## Finding the strain along [001] under uniaxial stress that gives CoNiCuSn (P2_1/m) a chosen mean nearest-neighbour distance

The question is which strain along [001] under uniaxial stress brings the mean nearest-neighbour distance of CoNiCuSn (P2_1/m) to 2.5666 Å, within 0.0005 Å. Calculations with PBE in VASP answer it. Runs are possible only at -1.5, -0.75, 0, +0.75 and +1.5 %.

First setting: -1.5 %. Result: 2.5615 Å. So far the result is too low. Since stretching a crystal usually moves its atoms apart, the next setting is -0.75 %. It gave 2.5666 Å. This meets the target of 2.5666 Å within the tolerance. The search stops after two runs.